At which biaxial strain in the (0001) plane does InAlN2 (P3m1) have a minimum direct gap of 1.867 eV? We accept a deviation of 0.005 eV. The calculations use HSEsol in VASP 6.6.1. Before these calculations, the structures were relaxed with a different method, PBE. Pick the setting from this list: -2, -1, 0, +1 and +2 %. Other values cannot be run.

We start at 0 %. The result is 1.901 eV. This is too high. One run does not show which way to go. So we make a second run at +1 %. It gives 1.919 eV.

A straight line through the last two points crosses the target near -1.9 %. The closest setting we can run is -2 %. It gives 1.821 eV. We draw a straight line through the last two results. It meets the target at about -0.6 %. We run at -1 %, the closest setting we have, and get 1.868 eV. We are close enough to 1.867 eV now, so we stop. In total we made four runs.

All runs are collected in the following table, in the order in which they were made.

| strain (%) | minimum direct gap (eV) |
|---|---|
| 0 | 1.901 |
| 1 | 1.919 |
| -2 | 1.821 |
| -1 | 1.868 |